This section asks one question. What share of In replaced by Al gives GaIn3AsP3 (Cm) a band gap of 0.7 eV, within 0.1 eV? Runs with PBE in the unnamed code settle it. Only the settings 0, 33.3, 66.7 and 100 % are available for runs.

The search begins at 100 %, with a result of 1.5 eV.
The search started from an extreme setting. That run gave a value that was too high. All remaining settings therefore lie on one side. The next choice was 33.3 %, which gave 0.7 eV.
This meets the target of 0.7 eV within the tolerance. The search ends after two runs.